Matching a set mean nearest-neighbour distance among crystals of space group P4mm

Using PET-MAD-S 1.6 in UPET, candidates from 15 crystals of space group P4mm are calculated in turn to find a mean nearest-neighbour distance of 2.156 Å, within 0.040 Å.

Candidates with their known mean atomic mass:

\begin{tabular}{lr}
\hline
candidate & mean atomic mass (u) \\
\hline
BaSn2AsP & 96 \\
ZnSn2Pb3Te6 & 141 \\
Ba2VSbN4 & 63 \\
BaCd2AsP & 94 \\
TiAlIrRu & 92 \\
TiTaGe2 & 94 \\
Li2PbAsP & 65 \\
SnPbCl2F2 & 72 \\
HfTaZnPt & 155 \\
Sr2TiPbO6 & 53 \\
Li2PbSbP & 75 \\
CaHfSb2S2 & 88 \\
SrHfSb2S2 & 96 \\
MoTeO6 & 40 \\
Ta3SbO10 & 59 \\
\hline
\end{tabular}

Earlier results for crystals of space group P4mm show that those with a higher mean atomic mass mostly have a larger mean nearest-neighbour distance. This guides the choice. The first candidate is CaHfSb2S2. Its mean nearest-neighbour distance comes out as 2.706 Å. Since the value is too high, Sr2TiPbO6 is tried next for its lower mean atomic mass of 53 u. It gives 2.109 Å. Following a straight line through the last two results, a mean atomic mass of about 56 u should fit. Ta3SbO10, with 59 u, is the nearest remaining and gives 1.901 Å. Ta3SbO10 breaks the rule of thumb: its result lies further from the target. The mean atomic mass does not settle everything, and the search continues. To raise the result, the next crystal has a higher mean atomic mass: Li2PbSbP, at 75 u. Its calculation gives 2.686 Å. That is too high, so the next candidate should have a lower mean atomic mass: Ba2VSbN4, with 63 u, which gives 2.158 Å. The search ends here, with this crystal as the answer.